### Search among crystals that contain indium for a given minimum direct gap

Target: a minimum direct gap of 0.64 eV, within 0.05 eV, among 14 crystals that contain indium. Each candidate is calculated in turn with LDA in FLEUR. The underlying structures come from a prior relaxation with PBEsol. For all candidates, the mean atomic mass is known beforehand:

| candidate | structure | mean atomic mass (u) |
|---|---|---|
| ScAlIn2N4 | R3m | 44.7 |
| ZnIn2O4 | spinel | 51.3 |
| LaAlInN3 | P3m1 | 53.8 |
| Lu2ScInN4 | I-4m2 | 70.7 |
| AlInAs2 | P-4m2 | 72.9 |
| LiInS2 | P3m1 | 46.5 |
| GaInO3 | R32 | 46.5 |
| ScAl2InN4 | P3m1 | 33.7 |
| Sc5In2N7 | C2/m | 39.5 |
| AlIn3N4 | R-3m | 53.4 |
| YScIn2N4 | R3m | 52.4 |
| Ga2InN3 | I-4m2 | 49.4 |
| LuGa2InO6 | P-3m1 | 52.5 |
| GaIn3P4 | P-4m2 | 67.3 |

In crystals that contain indium, earlier results link a higher mean atomic mass mostly to a smaller minimum direct gap. This trend guides which candidate comes next.

The first candidate is ScAlIn2N4, with a minimum direct gap of 1.71 eV. Too high, so we move to a higher mean atomic mass: GaIn3P4, with 67.3 u, gives 0.57 eV. This is too low, so a crystal with a lower mean atomic mass is next: LaAlInN3, at 53.8 u. It gives 0.63 eV. The result is within tolerance, and the search ends with this crystal after three runs.